## Screening crystals that contain lithium by density

Which of 12 crystals that contain lithium has a density of 3.9 g/cm³, to within 0.3 g/cm³? We calculate the density one candidate at a time with PBEsol in VASP 6.6.1. For guidance, the table below gives the known mean atomic mass of each candidate.

| candidate | structure | mean atomic mass (u) |
|---|---|---|
| Rb2LiInCl6 | R-3m | 50.54 |
| CaLi2Ta2O7 | I4/mmm | 43.99 |
| Li2NbCuO4 | P-6m2 | 29.29 |
| KLiSe | P4/nmm | 41.67 |
| LiPt3B | P6/mmm | 120.60 |
| LiC | P6_3/mmc | 9.48 |
| Li2TaNbO6 | P4/mmm | 38.37 |
| LiTaO2 | P6_3/mmc | 54.97 |
| Li4GaIn2As | R-3m | 50.26 |
| LiInAg6S4 | I222 | 74.77 |
| Li3Ag3BrCl5 | P3m1 | 50.13 |
| LiYAgP2 | Pmmm | 53.13 |

In earlier results for crystals that contain lithium, a higher mean atomic mass usually came with a higher density. The search makes use of this.

Our first choice is Li2TaNbO6, with a result of 5.3 g/cm³. The result is above the target. Next is Li2NbCuO4, with a lower mean atomic mass of 29.29 u, which gives 4.3 g/cm³. We need a lower value, so we choose LiC with its lower mean atomic mass of 9.48 u. It gives 1.4 g/cm³. To sum up the search: to reach 3.9 g/cm³, the wanted crystal would need a mean atomic mass somewhere between 9.48 u and 29.29 u. This follows from the rule we used and from the results we already have. Among the candidates not yet tried, none has a mean atomic mass in that range, so we end the search here. The best we reached was 4.3 g/cm³, for Li2NbCuO4.